Wanted is the biaxial strain in the (11-20) plane at which the volume per atom of LuAl3O6 (R3) comes to 10.026 Å³, give or take 0.010 Å³. The answer comes from calculations with SevenNet-l3i5 in SevenNet 0.13.0. Runs are possible only at 0, +0.75, +1.5 and +2.25 %.

The search starts at 0 %. The result is 9.740 Å³. So far the value is too low. It is known that stretching a crystal usually gives it more volume. This points to +0.75 % as the next setting. The result is 9.833 Å³. The linear estimate from the last two runs is about +2.31 %. The next run uses the nearest available setting, +2.25 %, and gives 10.019 Å³. This lies within the tolerance. The search ends after three runs.